The strain along [11-20] under uniaxial stress is varied until the volume per atom of RhRu (P-3m1), calculated with MACE-MPA-0 in MACE 0.3.16, lies within 0.010 Å³ of 14.017 Å³. The choice is limited to 0, +1, +2 and +3 %, since runs are possible only there.

The search starts at 0 %, which gives 13.957 Å³. The value so far is too low. Since stretching a crystal usually gives it more volume, the next setting is +2 %, which gives 14.087 Å³. A linear estimate from the last two runs puts the target near +0.9 %. The closest available setting is +1 %, which gives 14.022 Å³. That is close enough to 14.017 Å³. The search needed three runs in all.